At what pressure would the mean nearest-neighbour distance of YTaO4 (P2/c) reach 1.9637 Å, within 0.0010 Å? Calculations with PBE in VASP were used to find out. Only a fixed set of settings was available for the simulations: 0, 5, 10 and 15 GPa.

The first run, at 0 GPa, gave 1.9909 Å. With the current value too high, the search drew on a basic fact: pressure usually brings the atoms closer together. Following it, the next run was made at 10 GPa and gave 1.9724 Å. A straight line through the last two runs reached the target at about 14.7 GPa. The nearest available setting was 15 GPa, which gave 1.9640 Å. This result fell within the tolerance, so no further runs were needed. In all, the search took three runs.